Searching among crystals that contain hafnium for a chosen elastic constant C13

The task is to find, among 12 crystals that contain hafnium, a crystal with an elastic constant C13 of 100.3 GPa, within 5.0 GPa. We calculate the elastic constant C13 for one candidate after another, with PET-OMAD-S in UPET.

From earlier calculations, the mean nearest-neighbour distance of each candidate is already known. The values are listed below.

```
candidate            mean nearest-neighbour distance (Å)
Hf3As2S3 (P-62m)                                  2.5590
HfGeS (P4/nmm)                                    2.6245
Hf3Pt4 (I4/mmm)                                   2.7291
CaHfAu2Sn4 (P4/mmm)                               3.0602
Hf2TiMoN4 (R3m)                                   2.1683
HfN (WC type)                                     2.2793
Hf3NbN4 (R-3m)                                    2.2256
LiHfGa (P-6m2)                                    2.6333
HfWCN (P3m1)                                      2.2050
HfMoN (I-4m2)                                     2.1128
ZrHfCN (P3m1)                                     2.2835
Hf3CN (R3m)                                       2.2443
```

Earlier results for crystals that contain hafnium show that those with a larger mean nearest-neighbour distance mostly have a lower elastic constant C13. We use this to guide the choice of candidates.

1. We begin with LiHfGa, which gives 64.3 GPa.
2. The result is below the target. We therefore choose a candidate with a smaller mean nearest-neighbour distance, namely Hf3As2S3 at 2.5590 Å, and obtain 33.0 GPa.
3. For Hf3As2S3, the value went the wrong way, contrary to the rule of thumb. The mean nearest-neighbour distance evidently does not decide everything, and the search goes on. We are below the target, and a crystal with a smaller mean nearest-neighbour distance comes next: HfWCN, at 2.2050 Å. Its result is 154.8 GPa.
4. From a linear estimate based on the last two runs, the target should lie at a mean nearest-neighbour distance near 2.3634 Å. The closest candidate left is ZrHfCN, with 2.2835 Å. Its result is 75.4 GPa.
5. The last two results give a linear estimate. The target should lie at a mean nearest-neighbour distance of about 2.2589 Å. Among those left, Hf3CN is closest at 2.2443 Å. It yields 100.2 GPa.

With this, the target of 100.3 GPa is met, and the search among the crystals ends.